### Dependence of the uniaxial stress of ZnS (R3m) on strain along [0001] under uniaxial stress

A target uniaxial stress of -0.374 GPa for ZnS (R3m), within 0.070 GPa, is approached by varying the strain along [0001] under uniaxial stress, with each run computed using Stillinger-Weber in LAMMPS 22 Jul 2025. No settings other than -1, -0.5, +0.5 and +1 % were available for the calculations.

The search is started at -1 %, where -0.681 GPa is obtained.

Because more stretching needs more tensile stress and the current value was too low, +0.5 % was chosen for the next run, giving 0.312 GPa.

From a straight line through the two most recent results, the target is expected at about -0.54 %. At -0.5 %, the nearest available setting, -0.334 GPa is obtained.

The result falls within the tolerance, and the search was terminated at this point.